For 8 crystals that contain germanium, the aim is to find one with a band gap of 1.36 eV (tolerance 0.05 eV). The band gap was obtained one candidate at a time, using WC in Quantum ESPRESSO. The crystal structures had been relaxed beforehand with PBEsol, a different method from the one used here.

The known values of mean atomic mass for all candidates are given in the following table.

```json
[
  {"candidate": "Sc2GeTe2Se2", "structure": "R-3m", "mean atomic mass (u)": 82.2},
  {"candidate": "NbW3Si6Ge2", "structure": "Cm", "mean atomic mass (u)": 79.8},
  {"candidate": "SiGeSn2O8", "structure": "Cmmm", "mean atomic mass (u)": 38.8},
  {"candidate": "Pd4Si3Ge", "structure": "Pm", "mean atomic mass (u)": 72.8},
  {"candidate": "SiGe", "structure": "Pm", "mean atomic mass (u)": 50.4},
  {"candidate": "TiGeO4", "structure": "Cmmm", "mean atomic mass (u)": 30.7},
  {"candidate": "SiGe", "structure": "wurtzite", "mean atomic mass (u)": 50.4},
  {"candidate": "HfSiGeSnO8", "structure": "Imm2", "mean atomic mass (u)": 43.8}
]
```

Previous results on crystals that contain germanium were used as a guide. For these, a higher mean atomic mass has mostly been accompanied by a smaller band gap.

Pd4Si3Ge was calculated first and gives 0.00 eV.

As the result is below the target, SiGeSn2O8 was chosen next for its lower mean atomic mass (38.8 u). This gives 1.36 eV.

A value of 1.36 eV is found for SiGeSn2O8, which meets the target. Two runs were made.